## Finding the strain along [001] under uniaxial stress that gives Sr2ZnMoO6 (Fm-3m) a target transverse strain

Here we search for the strain along [001] under uniaxial stress that brings the transverse strain of Sr2ZnMoO6 (Fm-3m) to 0.69 % within 0.06 %, using LDA in GPAW 26.7.0. Keep in mind that runs are possible only at -2, -1, +1 and +2 %.

We begin with +1 %, which gives -0.31 %. At this point the value is too low. Recall that a crystal that is stretched in one direction usually shrinks across it. Following this, we move to -2 %, which gives 0.69 %. Since this lies within the tolerance, we stop here.